**Picking a crystal from crystals that contain sulfur by its density**

The task is to find, among 12 crystals that contain sulfur, one whose density is 2.5 g/cm³, within 0.2 g/cm³. Candidates are calculated one after another with rVV10 in the unnamed code. For each candidate, the mean atomic mass is known in advance:

```
candidate           mean atomic mass (u)
Pt4Se3SO4 (P3m1)                    92.8
HfSnS4 (P2/m)                       70.9
W3Te2S4 (P1)                       103.9
CS2 (Pa-3)                          25.4
As2H2C9S2Cl2 (P-1)                  23.2
HfSnSe2S2 (P3m1)                    86.5
VRe3Se2S6 (P3m1)                    80.0
ZrNbTe2S2 (P-6m2)                   83.9
NbSnS4 (P-6m2)                      56.6
W4Te5S3 (Cm)                       122.5
W2Sn2TeSeS6 (P3m1)                  83.7
LuSBr (Pmmn)                        95.6
```

Earlier results for crystals that contain sulfur point to a trend. A higher mean atomic mass mostly comes with a higher density, so we pick candidates accordingly.

First up is Pt4Se3SO4, which gives 9.9 g/cm³. The last value is too high. A lower mean atomic mass points to As2H2C9S2Cl2, at 23.2 u, which gives 2.4 g/cm³. The value is within the tolerance, so the search ends with this crystal after two runs.